Among 9 crystals that contain aluminium, we seek one whose band gap is 1.6 eV, to within 0.1 eV. Each candidate is calculated in turn with vdW-DF-cx, using SIESTA. All structures entered the calculations in the form obtained from an earlier relaxation with PBEsol. The table below gives the mean atomic mass of every candidate, which is known beforehand.

```
candidate,structure,mean atomic mass (u)
Al2GaInS6,Cm,43
AlCoCuRu,P4mm,63
Al4CuIr,P4/mmm,61
Al3Pt2,P-3m1,94
LiAlS2,R3m,25
GaAlAs2,I-42d,62
Al4GeO8,C2/m,24
AlCo,CsCl type,43
Al2GaInSe6,Cm,71
```

The choice is guided by a tendency seen in earlier results for crystals that contain aluminium: a higher mean atomic mass mostly goes with a smaller band gap.

We begin with Al4GeO8, for which the calculation gives 3.8 eV.

The result exceeds the target. We therefore turn to GaAlAs2, whose mean atomic mass is higher at 62 u, and obtain 1.3 eV.

From a linear estimate based on the last two results, the target should lie at a mean atomic mass of about 57 u. The nearest candidate left is Al4CuIr (61 u), which gives 0.0 eV.

The result for Al4CuIr does not follow the expected tendency, moving away from the target. We conclude that the mean atomic mass is not all that counts and carry on. As the result is too low, we proceed to LiAlS2, whose mean atomic mass of 25 u is lower. The calculation gives 1.6 eV.

The result matches the target of 1.6 eV within the tolerance, so this is the crystal we were looking for.